Which of 12 silicon-doped crystals has a substitution energy of 1.1 eV, within 0.1 eV? Candidates are calculated one after another with PET-OMat-S, run in UPET 0.3.1. Known change in volume per atom of the candidates, from previous calculations:

```
candidate   crystal structure                      defect  change in volume (%)
Zr5Ge3               P6_3/mcm  Si-doped, cell of 32 atoms                -0.275
AlGa5As6                 P3m1  Si-doped, cell of 48 atoms                -0.102
Al6C3N2                  R-3m  Si-doped, cell of 44 atoms                 3.429
Cu2ZnSnSe4                I-4  Si-doped, cell of 32 atoms                 3.142
Ga2SbP                   P3m1  Si-doped, cell of 36 atoms                -0.034
AlGa2As3                   Cm  Si-doped, cell of 24 atoms                -0.047
GaIn3O6                    R3  Si-doped, cell of 40 atoms                -1.853
TiTaAlC                 P-3m1  Si-doped, cell of 32 atoms                -0.825
SnSb                rock salt  Si-doped, cell of 32 atoms                -1.259
Al6AsP5                    Cm  Si-doped, cell of 36 atoms                 1.032
ScInN2                 P4/mmm  Si-doped, cell of 32 atoms                -2.008
Hf2Ru2AsP                 P-6  Si-doped, cell of 36 atoms                -0.269
```

Among silicon-doped crystals, a larger change in volume per atom has mostly gone with a higher substitution energy in earlier results. The choice is guided by this. The first candidate is Si-doped GaIn3O6, with a substitution energy of -1.8 eV. Below target, so the next candidate has a larger change in volume per atom: Si-doped Ga2SbP at -0.034 %, giving 1.2 eV. The crystal sought has been found.